Among 10 crystals of space group Amm2 that contain oxygen, the aim was a lattice parameter c of 5.7591 Å to within 0.0800 Å. Each candidate was calculated in turn with LDA+U in SIESTA. The mean atomic mass was already known for each candidate and is listed below.

| candidate | mean atomic mass (u) |
|---|---|
| Li8SnPbO8 | 28.30 |
| Mg2CrMoO8 | 27.05 |
| HfTiGe2O6 | 46.76 |
| CrW2MoO12 | 44.23 |
| Ca2TiSnO6 | 34.27 |
| Li8TiSnO8 | 19.45 |
| Li8SiSnO8 | 18.35 |
| Ba2TiSnO6 | 53.72 |
| TiSnPb2O6 | 67.70 |
| Li8ZrSnO8 | 21.86 |

Among crystals of space group Amm2 that contain oxygen, earlier results had shown that the lattice parameter c was mostly smaller where the mean atomic mass was higher. We used this to pick candidates.

First, Li8SnPbO8 was calculated and gave 7.1367 Å. The value exceeded the target, so we moved to a higher mean atomic mass and took Ba2TiSnO6 (53.72 u), which gave 5.7184 Å. This was the crystal the search had been looking for, found after two runs.